# Searching crystals that contain bromine for a wanted band gap

Which of these 11 crystals that contain bromine has a band gap of 1.75 eV, within 0.30 eV? I answered this with GLLB-SC calculations in GPAW, one candidate after another. The crystal structures were relaxed beforehand with r2SCAN, not with the method used here. The mean atomic mass is already known for every candidate and is listed below.

| candidate | structure | mean atomic mass (u) |
|---|---|---|
| CsSnIBrCl | P4/mmm | 98.77 |
| SrHBr | P4/nmm | 56.18 |
| Mg4PBr5 | P-62m | 52.77 |
| CsMgBr3 | P6_3/mmc | 79.39 |
| Rb2IBrO6 | R3m | 47.37 |
| Cs2SnI3Br3 | R3m | 111.66 |
| Cs2AgBiBr6 | Fm-3m | 106.21 |
| CsPbI2Br | P4/mmm | 134.76 |
| CsTlBr3 | Fm-3m | 115.40 |
| CaBr2 | Pnnm | 66.63 |
| CsCdBr3 | cubic perovskite | 97.01 |

In earlier results for crystals that contain bromine, the mean atomic mass and the band gap mostly move in opposite directions, with a higher mean atomic mass usually meaning a smaller band gap. This guides my choice.

1. Starting with CsSnIBrCl, I obtain a band gap of 0.73 eV.
2. That is too low, so I take a crystal with a lower mean atomic mass: CsMgBr3, with 79.39 u. It gives 7.57 eV.
3. Drawing a straight line through the two most recent results, the target corresponds to a mean atomic mass of roughly 95.88 u. Of the candidates left, CsCdBr3 (97.01 u) is nearest, and its result is 1.94 eV.

I stopped here, since this crystal fits the target of 1.75 eV.